The target is a defect formation energy of 7.9 eV, within 0.3 eV, among 14 magnesium vacancies. Each candidate is calculated in turn with PET-OMat-S+D3(BJ), using UPET 0.3.1.

Known values of the outward shift of the neighbours from earlier calculations are collected for all candidates here.

```
candidate    crystal structure                                                                 defect  mean outward shift of neighbours (Å)
MgGeN2                    P3m1                                           Mg vacancy, cell of 35 atoms                                 0.011
Ca2Mg4Bi3As               P3m1                             Mg vacancy (site 1 of 4), cell of 29 atoms                                -0.141
MgO                  rock salt                                           Mg vacancy, cell of 53 atoms                                 0.115
MgZnSi2N4                   Pc                                           Mg vacancy, cell of 31 atoms                                 0.119
MgF2                  P4_2/mnm  Mg vacancy, +1.5% biaxial strain in the (001) plane, cell of 23 atoms                                 0.155
Mg2HfGeO6                   R3                             Mg vacancy (site 2 of 2), cell of 39 atoms                                 0.113
Mg3ZnO4                   C2/m                             Mg vacancy (site 1 of 2), cell of 31 atoms                                 0.140
MgI2                 CdI2 type                                           Mg vacancy, cell of 26 atoms                                 0.024
Mg2GeSnO6                   R3                             Mg vacancy (site 1 of 2), cell of 39 atoms                                 0.099
Mg2Zn3CdO6                  R3                             Mg vacancy (site 2 of 2), cell of 23 atoms                                 0.178
MgZn2Te3                  Imm2                                           Mg vacancy, cell of 29 atoms                                -0.302
Mg2ZnCdO4                   Cm                             Mg vacancy (site 2 of 2), cell of 31 atoms                                 0.362
Mg3TeSeS                  P3m1                   Mg vacancy (next to 1 Se and 3 Te), cell of 53 atoms                                -0.315
MgHgI4                  P2_1/m                                           Mg vacancy, cell of 23 atoms                                -0.267
```

For magnesium vacancies, earlier results show that the defect formation energy is mostly higher where the outward shift of the neighbours is larger. This rule guides which candidate comes next.

Starting with the Mg vacancy in MgHgI4 gives 4.0 eV. Since the result falls short of the target, the Mg vacancy in MgGeN2 follows, its outward shift of the neighbours being larger at 0.011 Å. The result is 6.4 eV. On a straight line through the previous two results, the target falls at an outward shift of the neighbours of about 0.185 Å. Next is the Mg vacancy in Mg2Zn3CdO6 (0.178 Å), giving 8.7 eV. Linear estimate: an outward shift of the neighbours near 0.120 Å. The closest remaining candidate is the Mg vacancy in MgZnSi2N4, at 0.119 Å, with a result of 6.6 eV. The last two points, taken on a straight line, suggest an outward shift of the neighbours of about 0.156 Å. The best remaining match is the Mg vacancy in MgF2, with 0.155 Å, and its result is 12.9 eV. With the result too high, the Mg vacancy in Mg3ZnO4 is chosen for its smaller outward shift of the neighbours of 0.140 Å. It returns 7.8 eV. Here the crystal that was looked for is found, and no further candidates are needed.